Among 13 crystals of space group R-3m that contain sulfur, one with a minimum direct gap of 3.61 eV within 0.10 eV is sought. Candidates are calculated one after another using r2SCAN in GPAW.

The table below lists the formation energy of each candidate, taken from earlier calculations.

| candidate | formation energy (eV/atom) |
|---|---|
| KBiS2 | -0.95 |
| KLuS2 | -2.17 |
| KPt2S3 | -0.83 |
| RbPt2S3 | -0.84 |
| Pb2SeS | -0.68 |
| CsPt2S3 | -0.86 |
| InAgS2 | -0.55 |
| CsLuS2 | -2.11 |
| NaPt2S3 | -0.75 |
| NaTlS2 | -0.72 |
| Pb2TeS | -0.57 |
| LaTlS2 | -1.76 |
| MgCdS2 | -1.20 |

Earlier results for crystals of space group R-3m that contain sulfur show that those with a higher formation energy mostly have a smaller minimum direct gap. This trend guides the choice of candidates.

The search begins with LaTlS2, whose minimum direct gap comes out as 2.87 eV. This is too low, so a crystal with a lower formation energy is taken next: KLuS2, whose formation energy is -2.17 eV/atom. It gives 3.60 eV. This crystal is therefore the one sought, and the search ends.